For GaCuSe2 (I-42d), the share of Ga replaced by Tl is adjusted until the calculated lattice parameter a lies within 0.003 Å of 5.593 Å. All runs use SevenNet-l3i5+D3(BJ) in SevenNet. Only the settings 0, 6.25, 10 and 25 % can be computed.

At 6.25 % the calculation yields 5.606 Å.

The value is above the target. To find which way the setting must move, a second run is made at 25 %, which gives 5.644 Å.

The previous step went the wrong way. Reversing direction, a run at 0 % gives 5.592 Å.

The deviation from 5.593 Å is within the tolerance. The search is complete after three runs.